Worked example: which of the sulfur-doped crystals that contain nitrogen has the wanted maximum gap near the Fermi level

Exercise: search 10 sulfur-doped crystals that contain nitrogen for a maximum gap near the Fermi level of 3.18 eV. The tolerance is 0.10 eV. We calculate one candidate at a time with r2SCAN in VASP.

For each candidate, the distance to the site's neighbours is known from earlier work. We list them here.

| candidate | crystal structure | defect | mean distance to neighbours (Å) |
|---|---|---|---|
| Sn3N4 | P31c | S-doped, cell of 28 atoms | 2.50 |
| SrMg2N2 | P-3m1 | S-doped, cell of 30 atoms | 2.48 |
| ScAl5N6 | C2/m | S-doped, cell of 36 atoms | 2.28 |
| YSc5N6 | P2/m | S-doped, cell of 24 atoms | 2.45 |
| AlIn2N3 | P3m1 | S-doped, cell of 36 atoms | 2.49 |
| YScInN3 | Cm | S-doped, cell of 24 atoms | 2.54 |
| Ga3AlN4 | P3m1 | S-doped, cell of 32 atoms | 2.28 |
| BN | wurtzite | S-doped, cell of 36 atoms | 1.80 |
| ScIn5N6 | R3 | S-doped, cell of 24 atoms | 2.54 |
| Si3N4 | I-43d | S-doped, cell of 28 atoms | 2.11 |

Earlier results give us a guide for sulfur-doped crystals that contain nitrogen. In them, the distance to the site's neighbours and the maximum gap near the Fermi level mostly move in opposite directions. So a larger distance to the site's neighbours points to a smaller maximum gap near the Fermi level.

We start with S-doped ScIn5N6. The calculation gives 0.78 eV.

The result falls short of the target. The next candidate should have a smaller distance to the site's neighbours. We take S-doped Si3N4, whose distance to the site's neighbours is 2.11 Å, and obtain 3.54 eV.

The last result lies above the target. We pick S-doped ScAl5N6, since its distance to the site's neighbours of 2.28 Å is larger. Its result is 3.15 eV.

This lies within the tolerance. The search therefore stops at this crystal.